The task is to find which of 13 films with (100) faces has an electron affinity of 6.86 eV, within 0.10 eV. The electron affinity is calculated for one candidate at a time with PBE0@PBE in GPAW. The geometries used here come from an earlier relaxation with PBE. For each candidate, the band gap is already available from earlier calculations. The values are as follows.

```
candidate	crystal structure	film	band gap (eV)
SiGeO4(100)	Cmmm	6.1 Å	5.547
HfO2(100)	Pca2_1	10.5 Å	6.669
BeO(100)	P4_2/mnm	7.0 Å	7.977
Li2CN2(100)	I4/mmm	5.6 Å	5.098
Pb5TeS4(100)	C2/m	12.4 Å	1.968
GaIn2N3(100)	Cmc2_1	15.6 Å	1.819
AlB2N3(100)	I-4m2	5.4 Å	4.381
CaCdF4(100)	Pmmn	3.9 Å	6.962
Al3Ga2As5(100)	–	8 Å, As at the surface	2.443
Al3Ga2As2P3(100)	Imm2	4.0 Å	3.423
AlPO4(100)	I-4	10.2 Å	6.417
GeSnO4(100)	Cmmm	13.1 Å	2.883
MgSiN2(100)	Pna2_1	5.3 Å	4.225
```

The search is guided by a trend seen in earlier results for films with (100) faces. Those with a larger band gap mostly have a smaller electron affinity.

We start with SiGeO4(100), which gives 4.45 eV. Too low, so we choose a smaller band gap. The next candidate is GeSnO4(100) (2.883 eV), which gives 6.84 eV. This is the crystal the search was looking for.